Among 13 point defects in crystals that contain tantalum, I want one whose change in volume per atom is 0.89 %, within 0.08 %. I run r2SCAN+D3(BJ)-ATM in the unnamed plane-wave code, one candidate after another.

Each candidate's distance to the site's neighbours, taken from earlier calculations, is shown below.

| candidate | crystal structure | defect | mean distance to neighbours (Å) |
|---|---|---|---|
| LaTaO4 | Cmc2_1 | Sn-doped, cell of 24 atoms | 2.047 |
| Sr2TaAlO6 | Fm-3m | 8.33% S | 2.373 |
| TaSiC2 | P3m1 | Ga-doped, cell of 32 atoms | 2.044 |
| TaW2Mo2N5 | P3m1 | C-doped, cell of 40 atoms | 2.170 |
| Ta4As3P | C2 | 25% Ge | 2.623 |
| Ta3Mo3N4 | P4mm | 5% O | 2.246 |
| ScTaO4 | Pnc2 | Hf-doped, cell of 24 atoms | 2.085 |
| TaVC2 | P4/mmm | Ti-doped, cell of 32 atoms | 2.135 |
| TaW2Si6 | C2/m | Hf-doped, cell of 45 atoms | 2.683 |
| CaTa4O11 | P6_322 | Nb-doped, cell of 32 atoms | 1.990 |
| TaWMoS6 | P3m1 | N-doped, cell of 36 atoms | 2.009 |
| Ti3Ta3Al2C4 | P3m1 | 16.7% Ag | 2.433 |
| YTaO4 | P2/c | Ca-doped, cell of 24 atoms | 2.423 |

For point defects in crystals that contain tantalum, I know from earlier results that the change in volume per atom is mostly larger when the distance to the site's neighbours is larger. I pick candidates accordingly. First candidate: Ca-doped YTaO4. Result: 0.62 %. That is below the target. Next is Ti3Ta3Al2C4 with 16.7% Ag, with a larger distance to the site's neighbours of 2.433 Å. Result: 0.87 %. So this is the one, and I stop here.